### Finding the share of Au replaced by Co that gives Au (fcc) a chosen maximum atomic spin moment

For Au (fcc), the question is at which share of Au replaced by Co the maximum atomic spin moment reaches 1.820 μB, within 0.020 μB. Calculations with PBE in VASP 6.6.1 answer it one run at a time. It helps to keep in mind that the calculations cover just 25, 50, 75 and 100 %, and nothing beyond these settings.

The search opens at 75 %, with a result of 1.760 μB. That is too low, and a single run does not show which way to move, so a second run is made at 25 %. It gives 1.888 μB. A straight line through the last two runs reaches the target at about 52 %. The nearest available setting is 50 %, which gives 1.774 μB. The search ends without a match. Between 25 % and 50 %, which sit next to each other among the available settings, the result passes through 1.820 μB, but neither run lands close enough. Of the two, 50 % comes nearest, at 1.774 μB. Interpolating in a straight line suggests the target would be reached at about 40 %.